Selecting crystals of four elements by their shear modulus: a worked example

Goal: among 12 crystals of four elements, find one whose shear modulus is 98.2 GPa within 4.0 GPa. Method: MACE-MPA-0+D3(BJ) calculations in MACE, one candidate after another. Earlier calculations give the mean nearest-neighbour distance of each candidate, as listed below.

```json
[
  {"candidate": "SiGeSnN4", "structure": "Pm", "mean nearest-neighbour distance (Å)": 1.85},
  {"candidate": "Au2HgSiTe4", "structure": "I-42m", "mean nearest-neighbour distance (Å)": 2.63},
  {"candidate": "LuTaSi2O8", "structure": "I-4", "mean nearest-neighbour distance (Å)": 1.74},
  {"candidate": "LiBH8O7", "structure": "P-1", "mean nearest-neighbour distance (Å)": 1.14},
  {"candidate": "ScTaSi2O8", "structure": "I-4m2", "mean nearest-neighbour distance (Å)": 1.71},
  {"candidate": "LaAlCu2O4", "structure": "C2/m", "mean nearest-neighbour distance (Å)": 1.91},
  {"candidate": "MgZnCd2O4", "structure": "Cm", "mean nearest-neighbour distance (Å)": 2.03},
  {"candidate": "ZrHfSn2O8", "structure": "Cmm2", "mean nearest-neighbour distance (Å)": 2.08},
  {"candidate": "Ti4SN4O", "structure": "Cm", "mean nearest-neighbour distance (Å)": 1.91},
  {"candidate": "Mg4HfTiSe8", "structure": "P222_1", "mean nearest-neighbour distance (Å)": 2.56},
  {"candidate": "SiGeSn2O8", "structure": "Cmm2", "mean nearest-neighbour distance (Å)": 1.88},
  {"candidate": "Ga2In6Te3Se5", "structure": "Pm", "mean nearest-neighbour distance (Å)": 2.65}
]
```

Among crystals of four elements, a larger mean nearest-neighbour distance mostly goes with a lower shear modulus, as earlier results show. We use this to choose among the candidates. We start with Au2HgSiTe4, which gives 8.7 GPa. The value is short of the target, so a crystal with a smaller mean nearest-neighbour distance comes next. For ScTaSi2O8, with 1.71 Å, the result is 98.7 GPa. No further crystals need to be checked, because this result is within the tolerance. This crystal is the one that was looked for.